For NbN (NiAs type), we look for the biaxial strain in the (0001) plane at which the volume per atom comes to 11.032 Å³, within 0.020 Å³. Each run is a calculation with rSCAN in VASP. Calculations are available only at the following settings: 0, +1, +2 and +3 %.

At 0 %, the first calculation gives 10.861 Å³. The value so far is too low. Since stretching a crystal usually gives it more volume, the next setting should lie on the side this indicates, so we try +2 %. It gives 11.181 Å³. From a straight line through the two most recent results, the target lies at about +1.1 %. So the next run is at +1 %, the nearest available setting. It gives 11.020 Å³. That is close enough to 11.032 Å³, and the search stops after three runs.